## How share of P replaced by Sb controls the Young's modulus of BP (zinc blende)

We look for the share of P replaced by Sb that gives BP (zinc blende) a Young's modulus of 229 GPa, to within 8 GPa. Each run is a PBEsol calculation in VASP. For this search, the available settings are 0, 25, 50, 75 and 100 %. Values in between cannot be calculated.

At 100 %, the first run gives 203 GPa. The first run used the setting at one end of the range. Its result was too low. Only settings on one side remain, so 50 % comes next. It gives 261 GPa.

A straight line through the last two runs reaches the target near 78 %. The closest available setting is 75 %. It gives 227 GPa. It meets the tolerance. In total the search took three runs.